The question was at which strain along [0001] under uniaxial stress the density of FeCo (R-3m) comes to 8.77 g/cm³, within 0.01 g/cm³. We answered it with PBEsol calculations in VASP. The accessible settings are restricted to -1.5, -0.75, 0, +0.75 and +1.5 %.

The starting point was -0.75 %, which gave 8.84 g/cm³. So far the result is too high. It is known that stretching a crystal usually lowers its density. The search therefore moves to 0 %. There the value is 8.82 g/cm³. A straight line through the last two runs reaches the target at about +1.88 %. The nearest available setting is +1.5 %, which gave 8.77 g/cm³. This lies within the tolerance of the target value. No further runs are needed.